# Finding the right pressure for a chosen maximum zone-centre phonon frequency without LO shift in Co3Pt (Cu3Au type)

The goal is a maximum zone-centre phonon frequency without LO shift of 259 cm⁻¹ for Co3Pt (Cu3Au type), give or take 3 cm⁻¹. The question is what pressure gets there. We use PBEsol calculations in VASP 6.6.1 to find out. Runs were possible at a fixed set of settings only. These were 0, 5, 10, 15 and 20 GPa.

A first calculation at 20 GPa gives 273 cm⁻¹. The search began at an extreme setting. The result came out too high. Only settings on one side can bring it down, so 10 GPa is next. The new value is 249 cm⁻¹. A linear estimate from the last two results points to about 14.2 GPa. We run the closest setting, 15 GPa, and get 261 cm⁻¹. The target is reached, and the search ends after three runs.

Here are all the runs from this search, in the order they were carried out.

| pressure (GPa) | max. phonon at Γ, no LO shift (cm⁻¹) |
|---|---|
| 20 | 273 |
| 10 | 249 |
| 15 | 261 |